The question here is which share of In replaced by Ga sets the mean nearest-neighbour distance of InTe (I4/mcm) to 3.0550 Å, within 0.0070 Å, and we answer it with MACE-MPA-0 calculations in MACE 0.3.16. Calculations are possible at 0, 25, 50, 75 and 100 % and at no intermediate or further settings.

Our first run uses 75 % and returns 2.8646 Å. The value is too low. With only one run we cannot tell the direction, so we try 50 % as well and obtain 2.9126 Å. The last step goes the right way but not far enough, so we continue to 0 % and obtain 3.0573 Å. The value falls within the tolerance, and the search concludes here.

The following table summarises all of these runs in the sequence in which they are carried out.

| share replaced (%) | mean nearest-neighbour distance (Å) |
|---|---|
| 75 | 2.8646 |
| 50 | 2.9126 |
| 0 | 3.0573 |